The aim is to find the share of As replaced by P that brings the volume per atom of AlBAsN (P-6m2) to 14.273 Å³, to within 0.040 Å³. Each run is a calculation with PBE+D3(BJ) in VASP 6.6.1. Calculations are available only at 0, 25, 50, 75 and 100 %.

A first run at 25 % yields 14.695 Å³. Too high so far. A second run at 75 % is needed to see which way to go, and it gives 14.253 Å³.

That is close enough to the target of 14.273 Å³, and the search stops here. To hit exactly 14.273 Å³, interpolation between the runs suggests a setting of about 72.7 %.